Goal: find the share of Si replaced by Cu at which the density of CoSi2 (fluorite) is 5.120 g/cm³, give or take 0.060 g/cm³. The calculations are done with PBE in VASP. Only a fixed set of settings is available for runs, namely 0, 12.5, 62.5, 87.5 and 100 %.

The first run, at 12.5 %, gives 5.295 g/cm³.
The value is too high, but one run does not show the direction. We try 0 % next and get 4.973 g/cm³.
No setting hits the target here. 0 % and 12.5 % sit next to each other and their results bracket 5.120 g/cm³, yet both miss the tolerance. The nearest one is 0 %, at 4.973 g/cm³, and interpolating linearly between them puts the target at roughly 6 %.